Aim: find which of 12 crystals of three elements has a minimum direct gap of 2.781 eV, within 0.200 eV. The minimum direct gap is calculated with PW91 in GPAW 26.7.0, one candidate at a time. These calculations start from structures relaxed with another method, PBE.

For every candidate, the mean atomic mass is known in advance. It is listed below.

| candidate | mean atomic mass (u) |
|---|---|
| ZnCd2Te3 (P3m1) | 112.2 |
| BaTiO3 (P4mm) | 46.6 |
| GaCuO2 (P6_3/mmc) | 41.3 |
| CsHgF3 (cubic perovskite) | 78.1 |
| Tl3PBr6 (Fm-3m) | 112.4 |
| TlAsF6 (R-3) | 49.2 |
| ZrTiO4 (P2_1/m) | 33.8 |
| Sc5In3N8 (Pmm2) | 42.6 |
| Ga6As5P (P3m1) | 68.7 |
| Sc2SeO2 (I4/mmm) | 40.2 |
| MgCN2 (R-3m) | 16.1 |
| CaY2S4 (spinel) | 49.4 |

Guide for the search: in earlier results for crystals of three elements, the minimum direct gap is mostly smaller where the mean atomic mass is higher.

Start with Ga6As5P. The run gives 0.328 eV.

The result is too low. Next is a crystal with a lower mean atomic mass: MgCN2, with 16.1 u. It gives 4.729 eV.

A straight line through the last two results puts the target at a mean atomic mass of about 39.4 u. Closest among those left is Sc2SeO2 (40.2 u), which gives 1.995 eV.

A linear estimate places the target near a mean atomic mass of 33.3 u. The next candidate is ZrTiO4 (33.8 u), the closest of those remaining, with a result of 2.823 eV.

It meets the target of 2.781 eV within the tolerance. The search stops after four runs.